At which share of Ti replaced by Hf does the lattice parameter a of TiO2 (P4_2/mnm) reach 4.7928 Å, within 0.0100 Å? This is answered with PBE+U+D3(BJ) calculations in the unnamed plane-wave code. Calculations can be carried out only at the following settings: 0, 25, 50, 75 and 100 %.

The first run, at 25 %, gives 4.6706 Å. Too low so far. With only one run the direction is unknown, so 50 % is tried next and gives 4.7368 Å. The last two runs, joined by a straight line, put the target near 71 %. 75 % is the closest available setting and gives 4.7957 Å. The search is complete, since this value is within the tolerance.